The aim is to find which of 9 crystals that contain chlorine has a minimum direct gap of 2.55 eV, to within 0.20 eV. The minimum direct gap is calculated with PBE+D3(BJ) in Quantum ESPRESSO 7.5, one candidate at a time. The structures used had previously been relaxed with PBEsol.

For every candidate, the mean atomic mass is known in advance:

| candidate | structure | mean atomic mass (u) |
|---|---|---|
| Na3BrCl2 | P-6m2 | 36.6 |
| AgCl | CsCl type | 71.7 |
| CsRbSn2Cl6 | P4/mmm | 66.8 |
| Rb2SnCl6 | Fm-3m | 55.8 |
| Li3Cl2F | I4/mmm | 18.5 |
| Na3Cl2F | I4/mmm | 26.5 |
| RbCl | rock salt | 60.5 |
| AgCl | wurtzite | 71.7 |
| LaClO | P4/nmm | 63.5 |

Among crystals that contain chlorine, a higher mean atomic mass has mostly gone with a smaller minimum direct gap in earlier results, and the choice of candidates is guided by this.

Beginning with LaClO, the result is 4.10 eV.

The result is above the target, which points to a crystal with a higher mean atomic mass. AgCl (CsCl type), whose mean atomic mass is 71.7 u, gives 2.41 eV.

The search therefore ends here, after two runs, with this crystal as the answer.